### A target effective electron mass and where to find it among crystals of space group Cm

The goal is an effective electron mass of 0.09 mₑ, within 0.01 mₑ, found among 10 crystals of space group Cm. The effective electron mass of each candidate is calculated in turn with PBE in GPAW 26.7.0. Before the calculations, each structure was relaxed with PBEsol.

Earlier calculations give the minimum direct gap for each candidate:

```
candidate     minimum direct gap (eV)
AlGaB2N4                          4.0
Ga6SbAs2P3                        0.4
Si3GeC4                           2.8
Si3PbC4                           1.6
Si3SnC4                           2.3
Y3AlGa2N6                         2.0
Al2In3SbP4                        0.8
Al3Ga2Sb2As3                      1.0
Cs6ZnSnSe6                        1.6
Bi3SbTe3S3                        0.7
```

Earlier results for crystals of space group Cm show that those with a larger minimum direct gap mostly have a larger effective electron mass. We use this to choose the next candidate.

First up is Cs6ZnSnSe6, with an effective electron mass of 0.42 mₑ. Since the result is too high, we turn to Ga6SbAs2P3, which has a smaller minimum direct gap (0.4 eV). It gives 0.08 mₑ. That fits the target of 0.09 mₑ. The crystal is found after two runs.